Goal: find one of 8 crystals that contain aluminium with a density of 2.51 g/cm³, within 0.10 g/cm³. Candidates are calculated one by one with PET-OMAD-S in UPET. For all candidates, the mean atomic mass is known in advance:

| candidate | structure | mean atomic mass (u) |
|---|---|---|
| Al4GaP5 | Imm2 | 33.3 |
| Al6BiSb5 | P-4m2 | 81.6 |
| Al3Ga3Sb5As | P3m1 | 81.2 |
| Al2In3P5 | R3m | 55.3 |
| AlMo3 | Immm | 78.7 |
| NaMg2AlTe4 | I-42m | 76.1 |
| Al5B2P7 | R3m | 26.7 |
| Ti2TaNbAl8 | Cm | 48.8 |

Among crystals that contain aluminium, a higher mean atomic mass mostly goes with a higher density. Earlier results show this, and the search uses it. The search begins with Ti2TaNbAl8, which gives 5.16 g/cm³. Above the target, so we move to a lower mean atomic mass. Al5B2P7 has 26.7 u and gives 2.48 g/cm³. This crystal meets the target of 2.51 g/cm³. The search ends here.